Which of 13 point defects in crystals that contain zirconium has a maximum gap near the Fermi level of 4.236 eV, within 0.100 eV? The maximum gap near the Fermi level is calculated for one candidate at a time with PBEsol in the unnamed plane-wave code. The candidates and their distances to the site's neighbours, as found in earlier calculations, are these:

```
candidate   crystal structure                      defect  mean distance to neighbours (Å)
ZrHfSiGeO8                I-4  Nb-doped, cell of 48 atoms                             2.17
Zr2AuIrSn2                R3m  Fe-doped, cell of 24 atoms                             2.65
Ba2ZrHfO6              P4/mmm                     16.7% F                             2.20
Zr2HfTiO8                  P2   N-doped, cell of 48 atoms                             2.07
ZrHf3O8                 P-4m2                    16.7% Si                             1.68
ZrO2                   Pca2_1                    12.5% Nb                             2.11
ZrSiC2                    R3m  Al-doped, cell of 28 atoms                             2.11
ZrTi3O8                    P2   P-doped, cell of 24 atoms                             2.20
ZrHfO4                  I-4m2  Sc-doped, cell of 30 atoms                             2.10
ZrPI                        –             11.1% Te, sheet                             2.95
ZrTiO4                   P2/c   V-doped, cell of 36 atoms                             1.96
BaZrO3       cubic perovskite  Hf-doped, cell of 40 atoms                             2.08
ZrHfGe2O8                 I-4  Al-doped, cell of 24 atoms                             1.80
```

Previous work on point defects in crystals that contain zirconium shows that their distances to the site's neighbours and maximum gaps near the Fermi level mostly move in opposite directions, which guides the selection.

Starting with Nb-doped ZrHfSiGeO8, we obtain a maximum gap near the Fermi level of 3.071 eV. To raise the result, we choose Al-doped ZrHfGe2O8, whose distance to the site's neighbours of 1.80 Å is smaller. The calculation gives 3.992 eV. Based on a straight line through the last two values, the target lies at a distance to the site's neighbours of approximately 1.70 Å. The closest candidate not yet calculated is ZrHf3O8 with 16.7% Si, at 1.68 Å, and its result is 4.282 eV. The search stops here, since this crystal meets the requirement. It took three runs.